**Which thickness of a film with (001) faces gives ZrTiO4 (P2/c) the right electron affinity**

The question here is at which thickness of a film with (001) faces the electron affinity of ZrTiO4 (P2/c) reaches 3.89 eV, within 0.02 eV. We'll answer it with PBEsol calculations in VASP. Keep in mind that the choices are 5.1, 7.6, 10.2 and 12.7 Å. We can't do a run at any other setting.

First try: 5.1 Å, which gives 3.34 eV. Here the first run already used the outermost setting and landed too low. With only one side left to try, we take 10.2 Å, and the result is 3.86 eV. Right direction, not enough. Next we try 12.7 Å, further along, and get 3.90 eV. So we're within the tolerance, and that ends the search.